This search goes through 10 crystals that contain zirconium for a formation energy of −0.77 eV/atom, within 0.08 eV/atom. rMS-RPBEl calculations in VASP 6.6.1 treat one candidate at a time.

Known mean atomic mass of the candidates:

```
candidate    structure  mean atomic mass (u)
Sc2ZrN3          P-3m1                 37.19
ZrTiIrMo         F-43m                106.82
Zr3Al3Cu2Pd      P-62m                 65.35
Zr2C             Fd-3m                 64.82
Zr2HfTiO8         C222                 44.73
ZrTi2C3           Immm                 37.17
Zr3Al3Cu2Rh      P-62m                 64.96
ZrS2            Pca2_1                 51.78
Zr2HfTiS2O6         C2                 47.41
Zr3Al3NiCu2      P-62m                 60.04
```

Earlier results for crystals that contain zirconium show that those with a higher mean atomic mass mostly have a higher formation energy. This guides the choice of candidate.

Starting with ZrS2 gives −1.39 eV/atom.

Too low. Next comes Zr3Al3Cu2Rh, with a higher mean atomic mass of 64.96 u. Result: −0.63 eV/atom.

By a straight line through the two latest results, the target lies near a mean atomic mass of 62.53 u. Zr2C, at 64.82 u, is nearest and gives −0.73 eV/atom.

A match. Search finished after three runs.